Picking one of the crystals that contain oxygen by its refractive index

Task: which of 12 crystals that contain oxygen has a refractive index of 3.0, within 0.1? We calculate the refractive index with PBEsol in VASP, one candidate at a time.

Here is the minimum direct gap for each candidate, taken from earlier calculations.

```
candidate	structure	minimum direct gap (eV)
Li2TiO3	Immm	2.4
Na2TaNbO6	P4/mmm	2.0
Na3VO4	I-42m	4.1
AlPO4	P3_221	5.7
MgGeO3	R32	3.1
ScAl3O6	P-3m1	4.2
YAl2InO6	P-3m1	3.0
LiNb2HO6	R3	3.2
Si2As2O	Cmc2_1	1.2
Li3PO4	Pmn2_1	6.1
Ca3CdO4	Cmmm	2.8
Y2AsPO8	I-4m2	4.2
```

Earlier results for crystals that contain oxygen show a pattern. Those with a larger minimum direct gap mostly have a lower refractive index. This guides our choice.

First we calculate Li2TiO3. Its refractive index is 2.3.

This is too low. So we pick a crystal with a smaller minimum direct gap: Si2As2O, with 1.2 eV. It gives 3.0.

This is the crystal we were looking for.